# Search for the pressure that gives WMoTe2S2 (P-6m2) the wanted density

Using VASP with PBE+D3(BJ), a series of runs for WMoTe2S2 (P-6m2) was made to locate the pressure that gives a density of 8.46 g/cm³ to within 0.05 g/cm³. At 0, 2, 4 and 6 GPa, and at no other setting, runs could be performed.

Starting at 0 GPa, the calculation yields 8.09 g/cm³. The value obtained so far is too low. Since pressure raises the density, the next run uses 4 GPa, which gives 8.60 g/cm³. From a straight line through the two most recent results, the target should be met at roughly 2.9 GPa. At 2 GPa, the nearest available setting, the result is 8.37 g/cm³. Although 8.46 g/cm³ falls between the results for the neighbouring settings 2 GPa and 4 GPa, neither comes within the tolerance. Of the two, 2 GPa is closer, giving 8.37 g/cm³. Interpolating linearly between them places the target at about 2.8 GPa.